This search covers 9 crystals of space group I4_1/amd that contain oxygen. The goal is a Grüneisen parameter of 1.00, within 0.01. Candidates are calculated one at a time with PBEsol in Quantum ESPRESSO. We start from known values. The table shows the Debye temperature of each candidate, taken from earlier calculations.

| candidate | elastic Debye temperature (K) |
|---|---|
| CaWO4 | 307.4 |
| GeO2 | 612.0 |
| YPO4 | 561.1 |
| YTaO4 | 355.9 |
| ZrSiO4 | 701.0 |
| YVO4 | 486.1 |
| ScAsO4 | 594.3 |
| ScPO4 | 723.8 |
| ZrCO4 | 747.5 |

Among crystals of space group I4_1/amd that contain oxygen, a higher Debye temperature mostly goes with a larger Grüneisen parameter. This is known from earlier results. It guides the choice of candidates.

The first calculation is for GeO2. It gives 0.88.

We are below the target. Next is ZrCO4, with a higher Debye temperature of 747.5 K. Its result is 1.04.

A straight line through the last two results puts the target at a Debye temperature of about 713.6 K. Of the remaining candidates, ScPO4 comes nearest, with 723.8 K. It gives 1.00.

The value agrees with 1.00 within the tolerance. So this crystal is the one we wanted.